Among 11 crystals that contain hafnium, one with a band gap within 0.20 eV of 5.34 eV is sought. Calculations with SCAN in VASP are run for one candidate at a time. Earlier calculations give the mean nearest-neighbour distance for every candidate, as listed here.

```
candidate           mean nearest-neighbour distance (Å)
ZrHfSi2O8 (I-4m2)                                 1.704
BaSrHf2O6 (Fm-3m)                                 2.232
HfWSi4 (Amm2)                                     2.581
HfSO (P2_13)                                      2.220
BaSrHf2O6 (P4/mmm)                                2.222
CaHfPb2O6 (P4mm)                                  2.140
KHf2BiO6 (Pmm2)                                   2.127
HfO2 (P4_2/nmc)                                   2.036
SrHf2PbO6 (P4/mmm)                                2.214
Hf3Nb3CrN7 (Cm)                                   2.129
HfInN2 (P4/mmm)                                   2.289
```

Guided by earlier results for crystals that contain hafnium, the search assumes that a larger mean nearest-neighbour distance mostly means a smaller band gap.

First in line is Hf3Nb3CrN7, with a band gap of 0.00 eV. Since the value is below the target, a candidate with a smaller mean nearest-neighbour distance is chosen: ZrHfSi2O8, at 1.704 Å. Its result is 5.35 eV. With this result, the search has found its crystal.